### Searching films with (11-20) faces for a target ionisation energy

Which of 14 films with (11-20) faces has an ionisation energy of 5.06 eV, within 0.03 eV? To find out, I calculated the ionisation energy with PW91 in VASP 6.6.1 for one candidate after another. All structures come from an earlier relaxation with PBEsol, and I used them as they were.

The table below lists the band gap of each candidate, taken from earlier calculations.

| candidate | crystal structure | film | band gap (eV) |
|---|---|---|---|
| VGaC2(11-20) | P6_3mc | 6.6 Å | 0.50 |
| Pb3TeSeS(11-20) | P3m1 | 6.5 Å | 0.55 |
| Ga5Sb2As2P(11-20) | R3m | 8.2 Å | 0.79 |
| GaInSbAs(11-20) | R3m | 8.6 Å | 0.79 |
| Hg3Te2Se(11-20) | P3m1 | 9.0 Å | 0.59 |
| AgInTe2(11-20) | R3m | 9.2 Å | 0.71 |
| Zn2HgTe2Se(11-20) | P3m1 | 8.6 Å | 1.29 |
| Si3Ge(11-20) | R3m | 7.8 Å, H-capped | 1.20 |
| LiTaO3(11-20) | R3c | 10.3 Å | 3.48 |
| SiGeSn2(11-20) | R3m | 4.2 Å, H-capped | 1.69 |
| AlGa4Sb5(11-20) | R3m | 8.7 Å | 0.59 |
| SnPb4TeSe4(11-20) | R3m | 6.5 Å | 0.43 |
| Si(11-20) | P6_3/mmc | 9.6 Å, H-capped | 1.35 |
| NaS(11-20) | P6_3/mmc | 11.1 Å | 1.27 |

I chose candidates using a trend from earlier results for films with (11-20) faces. Within this group, a larger band gap is mostly accompanied by a higher ionisation energy.

The search began with SnPb4TeSe4(11-20), which gave an ionisation energy of 4.46 eV. To bring the value up, I turned to a crystal with a larger band gap. That was Si3Ge(11-20), at 1.20 eV, which gave 4.74 eV. Too low. I picked SiGeSn2(11-20) next, with a larger band gap of 1.69 eV, and obtained 5.03 eV. With this result within the tolerance, the search is over after three runs, and this is the crystal I was after.